Identification of a crystal with a specified bulk modulus among crystals of four elements

The following question is considered: which of 10 crystals of four elements has a bulk modulus of 176.1 GPa, within 6.0 GPa? The bulk modulus is obtained with PBEsol in VASP, one candidate after another. Earlier calculations provide the formation energy for every candidate. These values are collected in the following table.

| candidate | structure | formation energy (eV/atom) |
|---|---|---|
| BaHf2PbO6 | P4/mmm | -3.060 |
| Zr3TiNi4Sn4 | P-43m | -0.702 |
| AlGaIn2P4 | P3m1 | -0.310 |
| Mg2Zn3CdO6 | P31m | -1.815 |
| RbK2Au3Sb2 | R3m | -0.404 |
| K2NbSbO6 | Fm-3m | -2.168 |
| SiGeSb2O | Cc | -0.382 |
| SrTiAl2O6 | P4/mmm | -2.746 |
| Mg2ZnCdS4 | R-3m | -0.991 |
| MgZnCd2S4 | Pm | -0.850 |

The choice is guided by a trend seen in earlier results for crystals of four elements: among them, a higher formation energy mostly goes with a lower bulk modulus. For the first candidate, Zr3TiNi4Sn4, the calculation gives 134.8 GPa. A crystal with a lower formation energy is needed because the last value is too low. The choice falls on Mg2ZnCdS4 (formation energy -0.991 eV/atom), which gives 84.3 GPa. The calculation for Mg2ZnCdS4 leads away from the target, contrary to the rule of thumb. Other factors besides the formation energy must be involved, and the search is resumed. A crystal with a lower formation energy is needed because the last value is too low. The choice falls on K2NbSbO6 (formation energy -2.168 eV/atom), which gives 179.1 GPa. This crystal meets the target of 176.1 GPa within the tolerance and is thus the one that was sought. The search required three runs.